Which of 9 crystals of two elements has a density of 5.709 g/cm³, within 0.100 g/cm³? The density is calculated with r2SCAN in VASP for one candidate at a time. For all candidates, the mean atomic mass is already available, as listed below.

```
candidate  structure  mean atomic mass (u)
ZrO2          P2_1/c                  41.1
Zn3Al5          P2/m                  41.4
AuSb4           Ccce                 136.8
LaCd       CsCl type                 125.7
WN2            Fd-3m                  70.6
LuY          WC type                 131.9
TiCd       CsCl type                  80.1
AlIn            Cmmm                  70.9
Sn7C            P3m1                 105.4
```

For crystals of two elements, earlier results indicate that the mean atomic mass and the density mostly rise together: a higher mean atomic mass tends to accompany a higher density. The choice of candidates follows this.

For LaCd, the first candidate, the calculation gives 6.886 g/cm³.

This result is too high, so the next candidate has a lower mean atomic mass: TiCd, with 80.1 u. It gives 7.189 g/cm³.

The result for TiCd moved away from the target, against the rule of thumb, so the mean atomic mass does not account for everything. The search continues. Because the result is too high, ZrO2 is calculated next. Its mean atomic mass of 41.1 u is lower, and it yields 5.770 g/cm³.

This crystal fulfils the condition, which concludes the search.